Search for the biaxial strain in the (001) plane that gives V2O5 (Pmmn) the wanted mean nearest-neighbour distance

At which biaxial strain in the (001) plane does the mean nearest-neighbour distance of V2O5 (Pmmn) reach 1.685 Å, within 0.001 Å? This was determined with PBEsol calculations in VASP. Only the settings -3.6, -2.4, -1.2 and 0 % were accessible in the calculations.

The search begins at 0 %, where the result is 1.696 Å. Because stretching a crystal usually moves its atoms apart, a result that is too high points to −1.2 % as the next setting. That run gives 1.690 Å. From a straight line through the two most recent results, the target should be met at roughly −2.2 %. At −2.4 %, the nearest available setting, the result is 1.685 Å. The result meets the target of 1.685 Å within the tolerance, which ends the search.